HgSnTeSe (Ima2): which pressure gives a density of 8.72 g/cm³, to within 0.07 g/cm³? Calculations with PBE in GPAW 26.7.0 should answer this. The available settings are 0, 1.5, 3 and 6 GPa. No runs are possible between or beyond them.

Starting at 0 GPa gives 7.34 g/cm³.

As the value is too low and pressure raises the density, the search moves to 3 GPa. This gives 8.23 g/cm³.

Drawing a straight line through the last two points puts the target near 4.7 GPa. The closest setting on offer is 6 GPa. Result: 8.76 g/cm³.

This is close enough to 8.72 g/cm³, so the search ends here, after three runs.

The runs, tabulated in the order they were performed:

```json
[
  {"pressure (GPa)": 0, "density (g/cm³)": 7.34},
  {"pressure (GPa)": 3, "density (g/cm³)": 8.23},
  {"pressure (GPa)": 6, "density (g/cm³)": 8.76}
]
```